# Selecting from crystals that contain scandium by mean nearest-neighbour distance

Using r2SCAN+rVV10 in VASP, we calculate the mean nearest-neighbour distance of 13 crystals that contain scandium one after the other until one reaches 2.8371 Å within 0.0400 Å.

Each candidate comes with a known mean atomic mass, listed here.

\begin{tabular}{lr}
\hline
candidate & mean atomic mass (u) \\
\hline
ScAuTe2 (P-3m1) & 124.28 \\
YScAlInN4 (P2/m) & 41.46 \\
ScP (rock salt) & 37.97 \\
YSc4InN6 (Cm) & 38.97 \\
Sc3GaN4 (Cmmm) & 32.58 \\
ScInN2 (P3m1) & 46.95 \\
Y3Sc2Ga3N8 (Cm) & 42.37 \\
ScBN2 (Cmm2) & 20.95 \\
ScPbPI2 (P-6m2) & 107.39 \\
Sc2AlBi3 (P-6m2) & 123.97 \\
LiScRhSb (F-43m) & 69.14 \\
ScSbTe2S (R3m) & 90.80 \\
ScGeBi3Se7 (P3m1) & 108.11 \\
\hline
\end{tabular}

Among crystals that contain scandium, a higher mean atomic mass mostly goes with a larger mean nearest-neighbour distance, as earlier results show. The search uses this relation to choose its candidates.

We take ScAuTe2 first and obtain a mean nearest-neighbour distance of 2.9493 Å.

This result is too high, so we turn to a crystal with a lower mean atomic mass: ScGeBi3Se7, whose mean atomic mass is 108.11 u. It gives 2.8003 Å.

This crystal matches the target 2.8371 Å and ends the search after two runs.